Here the search runs over 15 indium-doped crystals that contain germanium, seeking a substitution energy of 1.02 eV within 0.10 eV. We compute one candidate at a time, with SevenNet-l3i5 in SevenNet. From earlier calculations, the candidates have these values of distance to the site's neighbours:

```
candidate	crystal structure	defect	mean distance to neighbours (Å)
Ge	diamond	In-doped, cell of 32 atoms	2.6495
SiGeSn2O8	Cmmm	In-doped, cell of 24 atoms	2.1324
Mg2GeSnO6	R3	In-doped, cell of 40 atoms	2.2010
SiGe3	P3m1	In-doped, cell of 32 atoms	2.6100
CdGeP2	I-42d	In-doped, cell of 32 atoms	2.6095
Si3Ge2	C2/m	In-doped, cell of 30 atoms	2.5890
Sc2Ge2O7	C2/m	In-doped, cell of 33 atoms	2.0463
Si7Ge	Amm2	In-doped, cell of 32 atoms	2.5535
Ge2Sn	P3m1	In-doped, cell of 24 atoms	2.6517
SiGe4SnN8	I-4	In-doped, cell of 28 atoms	2.1263
SiGe11	P3m1	In-doped, cell of 48 atoms	2.6428
GeC	R3m	In-doped, cell of 30 atoms	2.1973
Ge2SiN4	I-42d	In-doped, cell of 28 atoms	2.1132
Si6GeC	P3m1	In-doped, cell of 32 atoms	2.5171
Zr3SiGe2N8	Imm2	In-doped, cell of 28 atoms	2.2555
```

In earlier results for indium-doped crystals that contain germanium, candidates with a larger distance to the site's neighbours have mostly had a lower substitution energy, which points the search in a useful direction.

Our first choice is In-doped SiGe4SnN8. Its substitution energy is 1.88 eV. Too high. The next candidate, In-doped Mg2GeSnO6, has a larger distance to the site's neighbours (2.2010 Å) and gives 1.30 eV. The linear estimate from the last two results places the target near a distance to the site's neighbours of 2.2371 Å. The closest remaining candidate is In-doped Zr3SiGe2N8, at 2.2555 Å, which yields 4.63 eV. The result for In-doped Zr3SiGe2N8 runs against the guide and away from the target, which shows that the distance to the site's neighbours alone does not settle the matter. The search continues. To bring the value down, we pick In-doped Ge2Sn, whose distance to the site's neighbours of 2.6517 Å is larger. This yields 0.17 eV. Fitting a straight line to the last two results gives a distance to the site's neighbours of about 2.5762 Å for the target. The best match left is In-doped Si3Ge2, with 2.5890 Å, and it gives 0.75 eV. From a straight line through the last two results, the target should lie at a distance to the site's neighbours of about 2.5598 Å. Among the remaining crystals, In-doped Si7Ge is closest with 2.5535 Å. Its result is 0.96 eV. This result is within the tolerance of the target value, so the search stops, having needed six runs.